Using VASP with TPSS, runs at several settings were made to find the pressure at which the minimum direct gap of AlAgS2 (I-42d) is 2.261 eV, within 0.006 eV. For the structures, I used geometries that had been relaxed earlier with HSE06. Only the settings 0, 1, 2 and 3 GPa were available for the runs.

The first run, at 0 GPa, gives 2.142 eV. A value below the target was obtained in the first run, which used a setting at one end of the range. The search is therefore continued on the one remaining side, with 1 GPa. The result is 2.183 eV. A linear estimate from the last two runs puts the target near 2.9 GPa, so I chose the nearest available setting, 3 GPa, where the result is 2.258 eV. Since this result lies within the tolerance, the search was complete after three runs.